Tuning the density of TiTaAl2 (Pmmm) by pressure

At which pressure does the density of TiTaAl2 (Pmmm) come to 7.35 g/cm³? The answer is found by calculations with PBEsol in VASP. A deviation of up to 0.02 g/cm³ is accepted. Calculations are restricted to the settings 0, 1.5, 3 and 6 GPa.

A first calculation is made at 1.5 GPa. It returns 7.40 g/cm³. The value so far is too high. Since pressure raises the density, the next setting is taken from the side this points to. That setting is 0 GPa. It gives 7.32 g/cm³. The target of 7.35 g/cm³ lies between the results for 0 GPa and 1.5 GPa. These two settings are neighbours in the available range. Neither result is within the tolerance. The closest is 0 GPa, with 7.32 g/cm³. A straight line between the two results reaches the target at about 0.6 GPa.